Searching crystals of space group P4/mmm that contain oxygen for a given Young's modulus

Which of 15 crystals of space group P4/mmm that contain oxygen has a Young's modulus of 210.21 GPa, within 9.00 GPa? I calculate the Young's modulus with MACE-MPA-0 in MACE, one candidate at a time.

From earlier calculations I already know the formation energy of every candidate:

```
candidate   formation energy (eV/atom)
NaTi2BiO6                      -2.5245
Ba2TaIrO6                      -2.4430
LuScAl2O6                      -3.1558
La2AlGaO6                      -3.1172
Ba2GaSbO6                      -2.2755
Ba3HfSn2O9                     -2.7300
Sr2RuPbO6                      -1.7939
BaSrCuTeO2                     -1.8014
CaNb2PbO6                      -2.4554
Sr2TiBiO6                      -2.5199
La2MgGeO6                      -2.8879
LuAl2BiO6                      -2.7233
Sc2BiBrO4                      -2.5522
CaZrAl2O6                      -3.0337
NaLiIn2O2                      -1.1121
```

To pick candidates, I rely on what earlier results show for crystals of space group P4/mmm that contain oxygen: those with a higher formation energy mostly have a lower Young's modulus.

Starting with LuScAl2O6, I find 325.06 GPa. Too high. The next candidate should have a higher formation energy, so I pick Ba2TaIrO6 (-2.4430 eV/atom), which gives 188.72 GPa. I draw a straight line through the last two points and read off a formation energy of about -2.5554 eV/atom. Among those left, Sc2BiBrO4 (-2.5522 eV/atom) is nearest, and I get 71.22 GPa. The rule of thumb fails for Sc2BiBrO4, whose result moved away from the target. Clearly formation energy does not decide everything. I continue. Since the value is too low, I move to CaZrAl2O6, whose formation energy is lower at -3.0337 eV/atom. The result is 314.47 GPa. By a straight line through the two latest results, the target should lie at a formation energy near -2.8273 eV/atom. The remaining crystal closest to this is La2MgGeO6 (-2.8879 eV/atom). Its result is 238.93 GPa. A straight line through the last two results puts the target at a formation energy of about -2.8325 eV/atom. Of the candidates left, Ba3HfSn2O9 comes nearest (-2.7300 eV/atom), and it gives 216.42 GPa. It matches the target of 210.21 GPa within the tolerance, so this is the crystal I was looking for.